Finding the biaxial strain in the (001) plane that gives SiSn3O8 (C2/m) a chosen in-plane stress

For SiSn3O8 (C2/m), we search for the biaxial strain in the (001) plane that brings the in-plane stress to -2.7 GPa, allowing a deviation of 0.3 GPa. All runs use r2SCAN in VASP. Only the following settings are available for runs: -1, -0.5, +0.5 and +1 %.

We begin at +1 % and obtain 3.3 GPa. The value so far is too high. Since more stretching needs more tensile stress, the next setting should be -0.5 %. The run at -0.5 % gives -1.7 GPa. The linear estimate from the last two runs is about -0.80 %. The nearest setting we can use is -1 %, and it yields -3.4 GPa. Between -1 % and -0.5 %, which are adjacent settings, the result crosses the target of -2.7 GPa. Neither of them is within the tolerance, however. Of the two, -1 % comes closest with -3.4 GPa. Drawing a straight line between the two results, we would expect the target at about -0.79 %.